Searching among crystals that contain caesium for a crystal with a chosen electronic permittivity

Target for this search: an electronic permittivity of 3.85, within 0.06, among 12 crystals that contain caesium. Candidates are calculated in turn with LDA in Quantum ESPRESSO 7.5. Earlier calculations already provide band gap for all candidates, summarised in this table.

| candidate | band gap (eV) |
|---|---|
| CsKH2F4 (I422) | 6.29 |
| CsCl (CsCl type) | 4.99 |
| Cs3KCl4 (Im-3m) | 4.67 |
| CsICl2 (R-3m) | 2.00 |
| Cs2YAgF6 (Fm-3m) | 3.02 |
| Cs2NaYF6 (Fm-3m) | 7.40 |
| CsSrH3 (cubic perovskite) | 2.30 |
| CsBiF6 (R-3) | 2.99 |
| CsTaO3 (cubic perovskite) | 1.76 |
| CsHF2 (I4/mcm) | 6.43 |
| CsK3Cl4 (Im-3m) | 4.89 |
| CsBr2F (P4/mmm) | 1.59 |

For crystals that contain caesium, earlier results indicate that electronic permittivity mostly falls where band gap is larger. The search uses this to pick candidates. For the first candidate, Cs2NaYF6, the electronic permittivity comes out at 2.44. The value lies below the target. A candidate with a smaller band gap is needed. CsK3Cl4, at 4.89 eV, gives 2.92. Since the result is too low, CsBiF6 is chosen next for its smaller band gap of 2.99 eV, and it gives 2.58. This moved away from the target. Clearly band gap is not the only factor, as CsBiF6 shows, and the search continues. Since the result is too low, CsBr2F is chosen next for its smaller band gap of 1.59 eV, and it gives 3.83. Here the result is within the tolerance around the target 3.85, so this is the crystal sought.